The aim is to find, among 8 crystals that contain zirconium, one whose effective hole mass is 2.1 mₑ to within 0.1 mₑ. Each candidate is calculated in turn with SCAN, using VASP 6.6.1. Before these calculations, all structures were relaxed with PBEsol. Below is the band gap of each candidate, as found in earlier calculations.

```
candidate   structure  band gap (eV)
MgZrAl2O6      P4/mmm           2.36
Ba2SrZr3O9       Pmm2           3.79
ZrTiSn2S8        C2/m           0.41
ZrHf2Sn3N8       C2/m           0.49
ZrNbNO3          P2_1           2.83
Zr3Sn3N8         R-3m           0.42
ZrGeO4           Cmmm           1.90
ZrTiO4         P2_1/m           3.52
```

Past results for crystals that contain zirconium point the way: a larger band gap has mostly come with a larger effective hole mass, and the choice follows from that.

We start with ZrNbNO3, which gives an effective hole mass of 1.8 mₑ. That is too low, so a crystal with a larger band gap is next: ZrTiO4, whose band gap is 3.52 eV. It gives 2.1 mₑ. The calculation for ZrTiO4 gives 2.1 mₑ and meets the target. The search took two runs.